To locate the share of Se replaced by S at which WSe2 (P6_3/mmc) attains a lattice parameter c of 12.92 Å within 0.03 Å, we performed r2SCAN+D3(BJ) calculations in VASP 6.6.1 at several settings. The setup permits computations at 0, 12.5, 50, 87.5 and 100 %, and no further settings are included in the series.

Starting at 87.5 %, we obtain 12.50 Å.

Because the value is too low and the direction of the change is not yet known, a second calculation is carried out at 100 %, giving 12.39 Å.

Drawing a straight line through the two most recent results, we estimate that the target is reached near 40 %. We therefore run at 50 %, the closest available setting, and obtain 12.85 Å.

Since the previous step was in the right direction but too short, we proceed to 12.5 %, where the result is 13.01 Å.

The search ends without a setting that satisfies the tolerance. Settings 12.5 % and 50 % are neighbours and their results enclose the target of 12.92 Å, yet both miss it by more than allowed. Interpolating linearly between them places the target near 34 %, while the closest actual result, 12.85 Å, belongs to 50 %.